Which of the crystals of space group R-3m has the wanted maximum zone-centre phonon frequency without LO shift

Here is a search problem. Which of these 14 crystals of space group R-3m has a maximum zone-centre phonon frequency without LO shift of 737.47 cm⁻¹ to within 20.00 cm⁻¹? We answer it with MACE 0.3.16 at the MACE-MPA-0+D3(BJ) level, one candidate after another.

We start from the bulk modulus of the candidates, which earlier calculations provide:

| candidate | bulk modulus (GPa) |
|---|---|
| MnBi2Te2Se2 | 39.8 |
| Bi2Se3 | 37.9 |
| Mg4Zn3O7 | 169.4 |
| KSbS2 | 43.3 |
| Sc3In2N5 | 191.8 |
| Bi3SbS6 | 30.6 |
| Y3Sc4N7 | 193.6 |
| Y2Sc2AlN5 | 189.0 |
| YAl2CNO | 161.9 |
| Pb4BiSb3O14 | 130.5 |
| Si4BiSb3O14 | 232.4 |
| SiC5N8 | 306.3 |
| Bi3SbSe6 | 36.7 |
| LuAl2CNO | 189.0 |

Earlier results for crystals of space group R-3m show that those with a higher bulk modulus mostly have a higher maximum zone-centre phonon frequency without LO shift. We use this to guide the choice.

First up is SiC5N8, with a result of 1288.86 cm⁻¹. Since the result exceeds the target, the next candidate has a lower bulk modulus. This is YAl2CNO (161.9 GPa), which gives 736.79 cm⁻¹. This crystal fits the target, and the search is done.